Matching a desired band gap within a set of crystals of space group P1

The question here is which of 11 crystals of space group P1 has a band gap of 0.47 eV, to within 0.10 eV. I calculated the band gap of the candidates one after another with PBEsol, using GPAW. I list below the mean atomic mass of each candidate, which is known in advance.

```
candidate       mean atomic mass (u)
Al3Ga2In6BSb12                  99.2
Ga2Ag2SeS3                      66.3
Al6GaInAs8                      59.1
Si2SnS2O4                       33.7
AlGa10InAs2P10                  54.1
SiGeSnO6                        35.0
AlGa2In2Sb5                    100.5
Cd2GeSnP4                       67.5
KCrSbAsS7                       46.6
Mg4Si2GeSnN8                    28.5
GePbSeS3                        75.8
```

I chose candidates using a trend seen in earlier results for crystals of space group P1: those with a higher mean atomic mass mostly have a smaller band gap.

My first calculation was for Ga2Ag2SeS3, giving 0.00 eV. Since the result is below the target, the next candidate was AlGa10InAs2P10, with a lower mean atomic mass of 54.1 u. This gave 0.51 eV. This agrees with 0.47 eV within the tolerance, so no further candidates needed to be examined.